This section searches 13 crystals that contain magnesium for one with a density of 6.587 g/cm³ to within 0.200 g/cm³, calculating the density of each candidate in turn with SCAN in VASP. Each candidate is listed with its mean atomic mass, which is already known.

```
candidate      structure  mean atomic mass (u)
CaMg2S3            P-3m1                 30.81
MgCd2AsP            P3m1                 71.00
MgAg3         Cu3Au type                 86.98
Mg2PCl              P3m1                 28.76
MgZrO3              P4mm                 32.71
LaMg3              Fm-3m                 52.96
MgSiN2             I-42d                 20.10
MgCdAsCl           P-6m2                 61.77
LiMgN       half-Heusler                 15.08
Mg3SiSn2N6          P31m                 35.21
CaLiMg2           P4/mmm                 23.91
MgCl2             rutile                 31.74
MgSe            P4_2/mnm                 51.64
```

Among crystals that contain magnesium, a higher mean atomic mass mostly goes with a higher density, according to earlier results. The choice of the next candidate follows this trend.

The first candidate is MgAg3. Its density comes out as 8.460 g/cm³. Since the result exceeds the target, the search turns to MgCdAsCl, whose mean atomic mass is lower, at 61.77 u. Its result is 4.083 g/cm³. A straight line through the last two results puts the target at a mean atomic mass of about 76.19 u. Of the remaining candidates, MgCd2AsP comes nearest (71.00 u). It gives 5.564 g/cm³. The closest result was that of MgCd2AsP, 5.564 g/cm³. By the computed values and the search rule, the wanted mean atomic mass lies between 71.00 u and 86.98 u. The list of untried candidates contains none in this range, and the search ends here without a match.